Using optB86b-vdW in VASP, candidates from 12 crystals of two elements are calculated one after another to find a volume per atom of 11.7 Å³, within 0.5 Å³.

Each candidate's mean atomic mass, known beforehand, appears in the table below.

\begin{tabular}{lrr}
\hline
candidate & structure & mean atomic mass (u) \\
\hline
W3Mo2 & R-3m & 149 \\
TiS2 & rutile & 37 \\
AlRh & CsCl type & 65 \\
AlIn & Cmmm & 71 \\
InN & zinc blende & 64 \\
LiPb & Fd-3m & 107 \\
MnAl & CsCl type & 41 \\
BaSe3 & P4/mbm & 94 \\
ZnNi & P4/mmm & 62 \\
LuIn3 & Cu3Au type & 130 \\
ZnFe & CsCl type & 61 \\
AlMo & Cmme & 61 \\
\hline
\end{tabular}

Earlier results for crystals of two elements show that those with a higher mean atomic mass mostly have a larger volume per atom, and this guides the choice. For LuIn3, the first candidate, the volume per atom comes out as 23.7 Å³. The value lies above the target, so the search turns to a lower mean atomic mass and takes ZnFe, at 61 u. This gives 12.2 Å³. Its value matches the target of 11.7 Å³ within the tolerance, so the search ends here.